### Finding the thickness of a film with (110) faces at which Li2GaPd (F-43m) reaches a given mean nearest-neighbour distance

In this example, the thickness of a film with (110) faces is sought at which the mean nearest-neighbour distance of Li2GaPd (F-43m) reaches 2.5524 Å, within 0.0010 Å. The question is answered by calculations with PBEsol in GPAW. Calculations can be run only at the following settings: 6.4, 8.5, 10.6 and 12.8 Å.

The search is started at 6.4 Å, where 2.5242 Å is obtained. The first run was made at an end of the range, and the value obtained was too low. Only the settings on one side therefore remain, so 8.5 Å is tried next. It gives 2.5387 Å.

The value has moved towards the target, but not far enough. So the setting is moved further in the same direction, to 10.6 Å, where 2.5407 Å is obtained. The target has not yet been reached, although the last step went the right way. A run further on, at 12.8 Å, gives 2.5529 Å. The result is close enough to the target, 2.5524 Å, and no further runs are needed. In total, four runs were made.